Calculations with rigid-ion Morse in LAMMPS 22 Jul 2025 are used to determine the thickness of a film with (10-10) faces at which AlCuO2 (P6_3/mmc) attains a mean nearest-neighbour distance of 1.857 Å, to within 0.003 Å. It should be kept in mind that the available settings are restricted to 4.9, 7.4, 9.9 and 12.3 Å, and no calculation can be performed between or beyond them.

Starting at 4.9 Å, one obtains 1.811 Å. The search began at an end of the available settings, where the result proved too low. With every remaining option on the opposite side, the natural next step was 9.9 Å, and it produced 1.858 Å. This meets the target 1.857 Å within the tolerance, which concludes the search after two runs.